Finding the share of Te replaced by Se that gives Ge2SnTe3 (Cm) a chosen lattice parameter b

The share of Te replaced by Se is varied for Ge2SnTe3 (Cm). The aim is a lattice parameter b of 12.70 Å, with a tolerance of 0.04 Å. CP2K 2026.2 computes each run with LDA. Only the following settings can be computed: 0, 33.3, 50, 83.3 and 100 %.

A run at 33.3 % comes first. It returns 12.50 Å.
The value is too low. With one run, the direction is unclear. We add a run at 50 %, with result 12.44 Å.
The direction was wrong. The next setting is 0 %, on the opposite side. It yields 12.72 Å.
The target of 12.70 Å is met within the tolerance. The search stops here.
An interpolation between the runs puts exactly 12.70 Å at about 3.0 %.